The target is a minimum direct gap of 2.20 eV for ScIn3O6 (R3). A deviation of up to 0.01 eV is acceptable. We change the biaxial strain in the (0001) plane and calculate with PBE in VASP. Keep in mind that only a few settings are available. They are -3, -2, -1 and 0 %.

We begin at −1 %. The first run gives 2.16 eV. The result is below the target. We do not yet know the direction to move. We try 0 % and get 2.10 eV. The last two runs define a straight line. That line hits the target near −1.7 %. We run at −2 %, the nearest setting, and obtain 2.20 eV. This is within the tolerance. So the search stops here.